## Finding the biaxial strain in the (001) plane that gives HfSn3O8 (P2/m) a chosen band gap

We want to find the biaxial strain in the (001) plane at which HfSn3O8 (P2/m) has a band gap of 1.21 eV, give or take 0.02 eV. To get there we run PBE calculations in CP2K 2026.2. The settings we can run are -1.2, 0, +1.2 and +2.4 %, and those are the only ones available to us.

We begin at +2.4 %, which gives 0.89 eV. Starting at the edge of the available settings gave a value below what we want. Nothing lies past that edge, so the search can only continue inward, with 0 %. That run gives 1.08 eV.

A straight line through the two most recent points crosses the target at about −1.6 %. Running at the nearest setting, −1.2 %, gives 1.21 eV. That is within the tolerance, and the search stops after three runs.